VASP calculations with mBJ guide the search. The target is a minimum direct gap of 1.09 eV for AlGaSbAs (P3m1), within 0.02 eV. We vary the biaxial strain in the (0001) plane. The crystal structures come from an earlier relaxation with PBEsol. We can run the calculation only at -2, -1, 0, +1 and +2 %.

We begin with 0 %. This gives 0.95 eV. The result lies too low. A single run cannot show the trend. We test +1 % and get 0.86 eV. A straight line through the last two runs reaches the target at about −1.6 %. The nearest available setting is −2 %. It gives 1.08 eV. This meets the target of 1.09 eV. The search ends.